Search among crystals of space group Pmm2 for a specified density

A crystal with a density of 5.637 g/cm³, within 0.300 g/cm³, was searched for among 13 crystals of space group Pmm2. To this end, the density was computed with VASP 6.6.1, using PBEsol, for one candidate at a time.

The candidates are listed below together with their known mean atomic mass.

| candidate | mean atomic mass (u) |
|---|---|
| Al3Ga3As2N4 | 41 |
| TiNbVMoSi4 | 50 |
| KNaTa2O6 | 52 |
| Ti2NbVSi4 | 44 |
| Ge5Pb3 | 123 |
| TiSnPbC | 96 |
| Co7PtSi4 | 60 |
| Zn3CdTe3Se | 96 |
| Al4NiPt2Ir | 94 |
| YSc2AlN4 | 33 |
| CrMoC2 | 43 |
| Ir8SiGe3 | 149 |
| FeNi2Pt | 92 |

The choice of the next candidate was based on earlier results for crystals of space group Pmm2, according to which a higher mean atomic mass is mostly accompanied by a higher density.

1. The first candidate was FeNi2Pt, for which a density of 12.764 g/cm³ was obtained.
2. A crystal with a lower mean atomic mass was required, since the result was too high. For YSc2AlN4, with 33 u, the calculation yielded 4.752 g/cm³.
3. A straight line through the last two results put the target at a mean atomic mass of about 40 u. Of the candidates left, Al3Ga3As2N4 came nearest, at 41 u, and gave 4.862 g/cm³.
4. As the value was too low, TiNbVMoSi4 was taken next because of its higher mean atomic mass of 50 u. A value of 5.765 g/cm³ was obtained.

This crystal is therefore the one that was sought, and the search was ended.